# Screening crystals of space group P3m1 that contain oxygen by shear modulus

We are looking among 13 crystals of space group P3m1 that contain oxygen for one with a shear modulus of 43.36 GPa, give or take 1.00 GPa. Candidates are calculated one by one with MACE-MPA-0 in MACE 0.3.16.

Here is the formation energy of each candidate, taken from earlier calculations:

```
candidate  formation energy (eV/atom)
CaZn5O6                         -1.75
LuScAl2O6                       -3.28
AlInCu2O4                       -1.41
Zn5CdO6                         -1.48
Mg4SiGeO8                       -2.67
MgCdO2                          -1.91
La5YO9                          -3.59
ZnCd2CuO4                       -1.03
GdLuO3                          -3.66
CdCu3O4                         -0.66
MgZnO2                          -2.17
MgHgO2                          -1.49
LaNdO3                          -3.55
```

The choice is guided by earlier results for crystals of space group P3m1 that contain oxygen, where a higher formation energy usually came with a lower shear modulus.

We start with CdCu3O4. Its shear modulus is 14.05 GPa. We fell short, so the next pick has a lower formation energy. That is Mg4SiGeO8, with -2.67 eV/atom, giving 57.24 GPa. Linear estimate from the last two results: a formation energy of about -2.02 eV/atom. Among the candidates left, MgCdO2 is closest (-1.91 eV/atom) and gives 30.25 GPa. A straight line through the last two results puts the target at a formation energy of about -2.28 eV/atom. Of the crystals left, MgZnO2 comes nearest, at -2.17 eV/atom, and it gives 43.37 GPa. This is the crystal we were looking for, so the search stops after four runs.